Target: a mean nearest-neighbour distance of 2.29 Å for Cr4AlCuS8 (F-43m), within 0.01 Å. The setting varied is pressure, and each run uses PBE in VASP 6.6.1. No settings other than 0, 4, 8 and 12 GPa are available for calculation.

The search starts at 0 GPa, which gives 2.32 Å. The value so far is too high. Since pressure usually brings the atoms closer together, the next setting is 8 GPa, which gives 2.26 Å. The straight line through the two most recent runs meets the target at about 4.0 GPa. At 4 GPa, the nearest setting, the result is 2.29 Å. This is within the tolerance, so the search ends.

For reference, the runs are tabulated here in the sequence in which they were made.

| pressure (GPa) | mean nearest-neighbour distance (Å) |
|---|---|
| 0 | 2.32 |
| 8 | 2.26 |
| 4 | 2.29 |